The aim is to find which of 14 crystals that contain silver has a maximum zone-centre phonon frequency without LO shift of 246.54 cm⁻¹ to within 6.00 cm⁻¹. Candidates are taken one at a time and calculated with PET-OMAD-S in UPET 0.3.1.

Below are the candidates together with their known mean atomic mass.

```
candidate	structure	mean atomic mass (u)
Ag4BN2Cl	P4/mmm	63.2
InAgAu2	P3m1	154.2
Mg3Ag13	P4mm	92.2
Ag2AuPd2	Aea2	125.1
In3AgAs2Se2	P-4m2	95.0
Ca2AgSn	Amm2	76.7
TlAgTe	Pnma	146.6
Al2CuAg	Cm	56.3
Ti2CuAg	P4mm	66.8
TiGa2Ag	P4/mmm	73.8
SrAl2Ag2	I4/mmm	71.5
Nb2Ag	Fmmm	97.9
AgAs	NiAs type	91.4
CuAg2Pb	Pmn2_1	121.6
```

In crystals that contain silver, as earlier results show, the maximum zone-centre phonon frequency without LO shift mostly decreases as the mean atomic mass becomes higher. This served as our guide in the search. Our first candidate, Al2CuAg, gives a maximum zone-centre phonon frequency without LO shift of 329.38 cm⁻¹. Since the value is too high, the next choice is Ag4BN2Cl, with a higher mean atomic mass of 63.2 u. Its result is 1522.21 cm⁻¹. Ag4BN2Cl did not behave as the rule of thumb predicts, so the mean atomic mass is not all that counts. The search continues from here. Since the value is too high, the next choice is InAgAu2, with a higher mean atomic mass of 154.2 u. Its result is 167.18 cm⁻¹. The next candidate is chosen with a straight line through the last two results, which meets the target at a mean atomic mass of about 148.9 u. This is closest to TlAgTe (146.6 u), which gives 145.31 cm⁻¹. Here the result for TlAgTe went against the trend in mean atomic mass, moving away from the target. We take this into account and continue. Since the value is too low, the next choice is Ag2AuPd2, with a lower mean atomic mass of 125.1 u. Its result is 245.54 cm⁻¹. That matches the target of 246.54 cm⁻¹, and the search stops after five runs.